Calculations with MACE-MPA-0 in MACE were run on 11 crystals of space group Cm, one at a time, to find one whose volume per atom reached 12.9 Å³ within 0.6 Å³. The mean atomic mass of each candidate was already known:

\begin{tabular}{lr}
\hline
candidate & mean atomic mass (u) \\
\hline
GaIn2P3 & 65.38 \\
Al2CoPd6 & 83.49 \\
Cd2GeSnAsP3 & 73.00 \\
BaSr3I4O2 & 93.98 \\
ZrNb2MoN4 & 53.63 \\
Na3Ag3Au2Se4 & 91.87 \\
Si5SnPbC5 & 43.87 \\
ScNbAlGaSb2 & 79.68 \\
ZnCdHg2S4 & 88.40 \\
Mg2CdO3 & 34.84 \\
Al3BN4 & 18.47 \\
\hline
\end{tabular}

Earlier results for crystals of space group Cm showed that those with a higher mean atomic mass mostly had a larger volume per atom. This guided the choice of candidates.

1. The search began with GaIn2P3. Result: 24.7 Å³.
2. Since the value was too high, the next candidate needed a lower mean atomic mass. Mg2CdO3, at 34.84 u, was run and gave 13.6 Å³.
3. Above target, so the search went to Al3BN4, whose mean atomic mass of 18.47 u is lower. Result: 9.5 Å³.

Stopped the search after three runs. The results and the search rule placed the mean atomic mass of the wanted crystal between 18.47 u and 34.84 u. No remaining candidate had a mean atomic mass in that range. The closest was Mg2CdO3, with 13.6 Å³.